Among 14 crystals of space group P4/mmm, one with a Young's modulus of 129 GPa, within 10 GPa, was searched for by calculating candidates one by one with LDA in SIESTA. For each candidate, the table below lists the mean nearest-neighbour distance from earlier calculations.

```
candidate,mean nearest-neighbour distance (Å)
TaNbSi2,2.5333
Al2Co,2.4028
ScBN2,2.0712
HgCdSe2,2.8115
ScAlN2,2.1308
BaAlS2F,2.3777
ZnCdO2,2.2312
ZnCdSn2O4,2.3638
Ba2ZrSnO6,2.2278
YSc2GaN4,2.1173
RhW,2.7127
Sr2TiIrO6,2.0871
ScAlAs2,2.6446
AlCdS2F,2.2423
```

Among crystals of space group P4/mmm, a larger mean nearest-neighbour distance has mostly gone with a lower Young's modulus in earlier results. The search was guided by this relation. For TaNbSi2, the first candidate, the calculated Young's modulus is 182 GPa. With the value above the target, we turned to ScAlAs2, whose mean nearest-neighbour distance is larger at 2.6446 Å, giving 123 GPa. Accordingly, this is the crystal being sought, found after two runs.